The question is which of 14 silver-doped crystals that contain silicon has a change in volume per atom of 1.1 %, within 0.2 %. The change in volume per atom is calculated for one candidate at a time with MACE-MPA-0 in MACE.

The following table lists the candidates together with their distance to the site's neighbours, taken from earlier calculations.

| candidate | crystal structure | defect | mean distance to neighbours (Å) |
|---|---|---|---|
| PdPtSi | half-Heusler | Ag-doped, cell of 24 atoms | 2.54 |
| Si3GeO8 | Cmmm | Ag-doped, cell of 48 atoms | 2.02 |
| Pt2Si | P31m | Ag-doped, cell of 27 atoms | 2.88 |
| FePdSi4 | R-3m | Ag-doped, cell of 24 atoms | 2.61 |
| SiGeO4 | Cmmm | Ag-doped, cell of 24 atoms | 2.03 |
| Cu2HgSiTe4 | I-42m | Ag-doped, cell of 32 atoms | 2.77 |
| CoNiSi4 | P4/mmm | Ag-doped, cell of 24 atoms | 2.54 |
| CoNi3Si8 | Pm-3m | Ag-doped, cell of 24 atoms | 2.55 |
| MgSiO3 | C2/m | Ag-doped, cell of 30 atoms | 2.41 |
| CoNi4Si10 | Immm | Ag-doped, cell of 30 atoms | 2.56 |
| WSi2 | I4/mmm | Ag-doped, cell of 27 atoms | 2.67 |
| CdCu2SiS4 | Pmn2_1 | Ag-doped, cell of 32 atoms | 2.57 |
| Mg2Si | antifluorite | Ag-doped, cell of 48 atoms | 2.77 |
| TiPtSi2 | Pm | Ag-doped, cell of 32 atoms | 2.74 |

Among silver-doped crystals that contain silicon, a larger distance to the site's neighbours has mostly gone with a smaller change in volume per atom in earlier results, and the choice is made accordingly.

Starting with Ag-doped TiPtSi2, one obtains 0.4 %. This is too low, so a crystal with a smaller distance to the site's neighbours is taken next: Ag-doped WSi2, with a distance to the site's neighbours of 2.67 Å. It gives 1.1 %. The crystal thus meets the target of 1.1 %, and no further candidate is examined.